This report tracks a search: we vary the biaxial strain in its plane for VClO (single layer) until its film height reaches 5.31 Å within 0.01 Å, calculating with r2SCAN in VASP. At present the workflow accepts just the settings -2, -1, 0, +1 and +2 %.

We start at 0 % and get 5.23 Å. Since the value is too low and one point gives no direction, we make a second run at −2 %. It yields 5.35 Å.

Drawing a straight line through the last two results, we expect the target at about −1.3 %. The closest setting we can use is −1 %, which gives 5.29 Å. The search ends without a match. Settings −2 % and −1 % are neighbours and enclose 5.31 Å, yet both miss the tolerance. Of the two, −1 % gives the closer value, 5.29 Å, and a linear estimate places the target near −1.3 %.